## Finding the biaxial strain in the (001) plane that gives NiAg2Sn (Pmm2) a chosen density

Goal: a density of 10.065 g/cm³ for NiAg2Sn (Pmm2), within 0.020 g/cm³, by choosing the biaxial strain in the (001) plane. Method: PBEsol, run in VASP 6.6.1. Only the settings 0, +1.5, +3 and +4.5 % are open to us.

The search starts at +4.5 %, which gives 9.782 g/cm³.

At this point the value is too low. A known fact helps here: stretching a crystal usually lowers its density. It points the search toward +1.5 %. The value for +1.5 % is 10.009 g/cm³.

The last step went the right way but not far enough. So the next run is at 0 %, further on. It gives 10.095 g/cm³.

The target of 10.065 g/cm³ is bracketed by 0 % and +1.5 %. There is no setting between these two. Neither result is within the tolerance. We report 0 % as closest, with 10.095 g/cm³. A straight line between the two results hits the target at roughly +0.5 %.